The question is at which biaxial strain in the (001) plane the volume per atom of Li3Co4O4F3 (I4/mmm) reaches 9.52 Å³, within 0.02 Å³. This is answered by calculations with PET-OMat-S in UPET 0.3.1. Apart from -2, -1, 0, +1 and +2 %, no settings are accessible to the runs.

Starting at 0 %, the result is 9.41 Å³. The value so far is too low. Since stretching a crystal usually gives it more volume, the next run uses +2 %, which gives 9.63 Å³.

A linear estimate from the last two runs puts the target at about +1.0 %. The closest setting available, +1 %, was used and gives 9.52 Å³. This falls within the tolerance, so the search is complete after three runs.